I now ask what biaxial strain in the (111) plane brings the Fermi velocity of LaZn (CsCl type) to 4.123 ×10⁵ m/s, allowing a tolerance of 0.007 ×10⁵ m/s. To find out, I carried out a series of PBE calculations in VASP 6.6.1. The available data are limited to the settings -3, -2, -1 and 0 %.

The run at 0 %, with which I began, gives 4.009 ×10⁵ m/s. I began at one end of the range of settings, and the result there was too low. All remaining candidates lie on the opposite side, so the second run uses -1 %. It gives 4.080 ×10⁵ m/s. A straight line through the last two runs reaches the target at about -1.6 %. The nearest available setting is -2 %, and there I obtain 4.126 ×10⁵ m/s. That is close enough to 4.123 ×10⁵ m/s, and the search is complete.